For FeNi (P4/mmm), the aim is to find the pressure at which the lattice parameter a comes to 2.4081 Å, within 0.0030 Å, using PET-OMat-S calculations in UPET. Only the settings 0, 3, 6 and 9 GPa were available for the runs.

At 0 GPa, the first run yields 2.5026 Å. It is known that pressure usually shortens the lattice parameters. With the present value too high, the next run therefore uses 6 GPa, which yields 2.4162 Å. Since the last step did not go far enough, 9 GPa comes next, giving 2.4089 Å. This is within the tolerance, so the search ends here.

All of the runs described so far are summarised below, in the sequence in which they were performed.

| pressure (GPa) | a (Å) |
|---|---|
| 0 | 2.5026 |
| 6 | 2.4162 |
| 9 | 2.4089 |